At what pressure does ScHO2 (Cmc2_1) have a lattice parameter b of 12.3197 Å, within 0.0300 Å? rev-vdW-DF2 runs in VASP are used to find out. At 0, 2, 4 and 6 GPa a run is possible, and at no other setting.

The first run, at 0 GPa, gives 12.8841 Å. Because pressure usually shortens the lattice parameters, a value that is too high calls for a move toward 2 GPa. There the result is 12.6699 Å. A straight line through the last two runs reaches the target near 5.3 GPa. The nearest available setting is 6 GPa, which gives 12.3081 Å. This lies within the tolerance. Done in three runs.

Every run mentioned so far is collected in the following table, first to last.

| pressure (GPa) | b (Å) |
|---|---|
| 0 | 12.8841 |
| 2 | 12.6699 |
| 6 | 12.3081 |